Which of the crystals of four elements has the desired estimated Vickers hardness?

Among 10 crystals of four elements, the search is for a crystal with an estimated Vickers hardness of 3.3 GPa, allowing 0.2 GPa. Each candidate's estimated Vickers hardness is computed in turn with PET-OMAD-S in UPET 0.3.1.

Earlier calculations provide the bulk modulus of each candidate, as listed below.

\begin{tabular}{lr}
\hline
candidate & bulk modulus (GPa) \\
\hline
Al2In2As3P (Pmm2) & 63 \\
Ga2In4Sb3P3 (P3m1) & 53 \\
AlIn4As3P2 (C2) & 61 \\
Al2InSbAs2 (Imm2) & 56 \\
Ga3In2Sb2As3 (Imm2) & 52 \\
GaIn2Sb2As (Imm2) & 45 \\
Al5InSb5As (Cm) & 51 \\
InB7As3P5 (Cm) & 129 \\
Al2BAsP2 (Imm2) & 94 \\
AlIn2SbP2 (P3m1) & 59 \\
\hline
\end{tabular}

Among crystals of four elements, previous calculations indicate that a higher bulk modulus usually goes with a higher estimated Vickers hardness. This trend informs which candidate to examine next. Calculated first, Ga2In4Sb3P3 has an estimated Vickers hardness of 3.8 GPa. Since the value is too high, the next candidate should have a lower bulk modulus. Al5InSb5As, with 51 GPa, gives 4.0 GPa. The result for Al5InSb5As moved away from the target, against the rule of thumb, so the bulk modulus is evidently not all that counts. The search continues. With the value above the target, GaIn2Sb2As is chosen for its lower bulk modulus of 45 GPa. Its result is 3.2 GPa. This is the crystal the search was meant to find, and it took three runs to reach it.